Using rev-vdW-DF2 in CP2K, we search for the pressure at which ReSnTe2Se2 (Pm) has a volume per atom of 24.277 Å³, to within 0.100 Å³. Calculations are available only at 0, 1.5, 3 and 4.5 GPa.

A first run at 0 GPa returns 26.633 Å³. It is known that pressure lowers the volume per atom. As the result was too high, the search moved to 3 GPa and obtained 24.875 Å³. The linear estimate from the last two runs places the target near 4.0 GPa. We run at 4.5 GPa, the closest available setting, and obtain 24.260 Å³. This result lies within the tolerance, which ends the search after three runs.

The following table summarizes all runs in the order in which they were carried out.

<table>
<tr><th>pressure (GPa)</th><th>volume per atom (Å³)</th></tr>
<tr><td>0</td><td>26.633</td></tr>
<tr><td>3</td><td>24.875</td></tr>
<tr><td>4.5</td><td>24.260</td></tr>
</table>